Goal for Zn2TeSe (R3m): find the strain along [0001] under uniaxial stress that gives a density of 5.59 g/cm³, to within 0.01 g/cm³. Runs are done in VASP 6.6.1 at the PBEsol level. Calculations are limited to -2, -1, 0, +1 and +2 %.

The first setting tried is 0 %, which gives 5.57 g/cm³. Stretching a crystal usually lowers its density. With the value too low, that points to −1 % as the next setting. Result: 5.60 g/cm³. Close enough to 5.59 g/cm³. Stopped after two runs.